# Going through crystals that contain zinc to match a minimum direct gap

Which of 11 crystals that contain zinc has a minimum direct gap of 1.08 eV, within 0.10 eV? To find out, we run LAK calculations in VASP, one candidate per run. Before any of these calculations, the crystal structures had been relaxed with r2SCAN, which is another method. For every candidate, we already know the mean atomic mass, listed here:

| candidate | structure | mean atomic mass (u) |
|---|---|---|
| CaZn2P2 | P-3m1 | 46.56 |
| Zn6WMoN8 | Pm | 49.01 |
| ZnSn4S5 | I4/mmm | 70.05 |
| ZnAl2SiN4 | Pm | 25.43 |
| Mg3Zn5S8 | Pm | 41.02 |
| MgZnS2 | I-42d | 38.45 |
| ZrZnCu2Se4 | I-42m | 74.95 |
| Cu2ZnSnSe4 | I-42m | 78.38 |
| Zn3Se2S | P3m1 | 64.36 |
| Mg3Zn5O8 | Pm | 32.99 |
| Mg3Zn5Se8 | Pm | 64.47 |

Here is what guides the choice: among crystals that contain zinc, a higher mean atomic mass mostly goes with a smaller minimum direct gap, going by earlier results.

We start with Mg3Zn5O8, whose minimum direct gap comes out as 2.30 eV. The value is too high. A crystal with a higher mean atomic mass is taken next, Zn6WMoN8 (49.01 u), and gives 2.99 eV. So Zn6WMoN8 is a step the wrong way, which tells us there's more to this than the mean atomic mass. Since the result was too high, we chose ZrZnCu2Se4, with a higher mean atomic mass of 74.95 u. It gave 1.07 eV. This is the crystal that meets 1.08 eV, and we stop.